At what biaxial strain in the (100) plane does GaCuS2 (I-42d) reach a mean nearest-neighbour distance of 2.3079 Å, to within 0.0004 Å? Calculations with CHGNet 0.3.0 in the chgnet package answer this. The runs are restricted to -1.2, 0, +1.2 and +2.4 %. No other settings can be used.

A first calculation at +2.4 % yields 2.3107 Å. The value so far is too high. Since stretching a crystal usually moves its atoms apart, the next run moves to 0 %, which gives 2.3056 Å. A linear estimate from the last two runs gives about +1.1 %. The nearest setting we can use is +1.2 %, and it yields 2.3077 Å. The target is reached at +1.2 %, with a value of 2.3077 Å. The search took three runs.